## Dependence of the density of HfO2 (P2_1/c) on biaxial strain in the (001) plane

The question addressed is at which biaxial strain in the (001) plane the density of HfO2 (P2_1/c) comes to 9.759 g/cm³, within 0.020 g/cm³. It is answered with PET-OMat-S calculations in UPET. Runs are possible only at the following settings: -2, -1, 0, +1 and +2 %.

A first run is made at -2 % and gives 10.203 g/cm³.

Because stretching a crystal usually lowers its density, and the value so far is too high, the search was moved to -1 %. A value of 10.091 g/cm³ was found.

The last two runs, joined by a straight line, point to about +2.0 %. The nearest setting that can be used is +2 %, where 9.761 g/cm³ is found.

The result is close enough to 9.759 g/cm³, so the search is ended. In total, three runs were made.